This search covered 13 crystals of four elements and sought a volume per atom of 27.4 Å³, within 1.0 Å³. Each candidate was calculated individually with PBE using VASP. The previously known mean atomic mass of the candidates is tabulated below.

```
candidate           mean atomic mass (u)
Li6AsPO8 (Pm)                      17.22
ZrTaZnPt (P4mm)                   133.16
InBiTeS2 (Imm2)                   103.10
KSbN2O8 (R-3)                      26.41
Cs2Au2IBr5 (Fmm2)                 118.62
MgMnGa2As2 (Pnma)                  61.42
Pt3Pb2TeS (R3m)                   165.61
Cu2AuPdSn2 (Cmmm)                 111.32
MgGeC2N4 (C2/m)                    22.12
Y4Fe16B3C (P-6m2)                  53.90
KNaAg2Se2 (Cm)                     72.63
Ti3V3Al2C4 (P-3m1)                 33.20
CoNiRu2Si8 (R-3m)                  45.37
```

Among crystals of four elements, a higher mean atomic mass had mostly gone with a larger volume per atom in earlier results, and this was used to select the next candidate.

For Li6AsPO8, calculated first, the volume per atom came out as 10.4 Å³. The result fell short of the target, so a candidate with a higher mean atomic mass was calculated next. For InBiTeS2, with 103.10 u, the result was 39.1 Å³. The last two results, joined by a straight line, pointed to a mean atomic mass of about 68.09 u. Among those left, KNaAg2Se2 was closest at 72.63 u, and it gave 27.6 Å³. This crystal was accordingly the one sought, and no further candidates were examined after three runs.